We looked for a crystal among 12 sodium vacancies whose defect formation energy is 1.79 eV, within 0.10 eV, calculating one candidate at a time using PET-OMat-S in UPET 0.3.1. Earlier calculations give the following values of outward shift of the neighbours for the candidates.

```json
[
  {"candidate": "NaCdSb", "crystal structure": "Pnma", "defect": "Na vacancy, cell of 23 atoms", "mean outward shift of neighbours (Å)": -0.03},
  {"candidate": "NaSi2N3", "crystal structure": "Cmc2_1", "defect": "Na vacancy, cell of 35 atoms", "mean outward shift of neighbours (Å)": 0.05},
  {"candidate": "KNaNbSbO6", "crystal structure": "F-43m", "defect": "Na vacancy, cell of 39 atoms", "mean outward shift of neighbours (Å)": 0.06},
  {"candidate": "NaAgCl2", "crystal structure": "P2/m", "defect": "Na vacancy (site 2 of 2), cell of 23 atoms", "mean outward shift of neighbours (Å)": 0.06},
  {"candidate": "NaLiNb2O6", "crystal structure": "R3", "defect": "Na vacancy, cell of 39 atoms", "mean outward shift of neighbours (Å)": 0.06},
  {"candidate": "Na2MnCoAs2", "crystal structure": "P-4m2", "defect": "Na vacancy, cell of 23 atoms", "mean outward shift of neighbours (Å)": -0.03},
  {"candidate": "NaCrS2", "crystal structure": "R-3m", "defect": "Na vacancy, cell of 27 atoms", "mean outward shift of neighbours (Å)": 0.02},
  {"candidate": "NaGa4", "crystal structure": "I4/mmm", "defect": "Na vacancy, cell of 24 atoms", "mean outward shift of neighbours (Å)": -0.01},
  {"candidate": "NaZnAs", "crystal structure": "P4/nmm", "defect": "Na vacancy, cell of 23 atoms", "mean outward shift of neighbours (Å)": -0.05},
  {"candidate": "Na2MnZnSb2", "crystal structure": "P-4m2", "defect": "Na vacancy, cell of 23 atoms", "mean outward shift of neighbours (Å)": -0.01},
  {"candidate": "Na3CuO2", "crystal structure": "Ibam", "defect": "Na vacancy (11-fold site), cell of 23 atoms", "mean outward shift of neighbours (Å)": -0.09},
  {"candidate": "Na6S5O", "crystal structure": "P31m", "defect": "Na vacancy (11-fold site), cell of 35 atoms", "mean outward shift of neighbours (Å)": 0.87}
]
```

Within sodium vacancies, the outward shift of the neighbours and the defect formation energy have mostly risen together in earlier results: a larger outward shift of the neighbours, a higher defect formation energy. That helps decide where to look.

A first calculation for the Na vacancy in KNaNbSbO6 yields a defect formation energy of 3.47 eV. The result lies above the target. We therefore moved to a smaller outward shift of the neighbours and tried the Na vacancy in Na3CuO2 (−0.09 Å), which gives 1.31 eV. Drawing a straight line through the two most recent results gives an outward shift of the neighbours of roughly −0.06 Å. Among those left, the Na vacancy in NaZnAs (−0.05 Å) is nearest, and its result is 1.17 eV. Here the Na vacancy in NaZnAs moved the result away from the target, against expectation from the rule of thumb. The outward shift of the neighbours alone does not settle it, and we go on. Since the value is too low, the next candidate should have a larger outward shift of the neighbours. That is the Na vacancy in NaSi2N3, at 0.05 Å, and it yields 2.06 eV. A straight line through the last two results puts the target at an outward shift of the neighbours of about 0.02 Å. Of the crystals left, the Na vacancy in NaCrS2 comes nearest (0.02 Å), and it gives 1.86 eV. The search is finished: this is the crystal that was sought, found after five runs.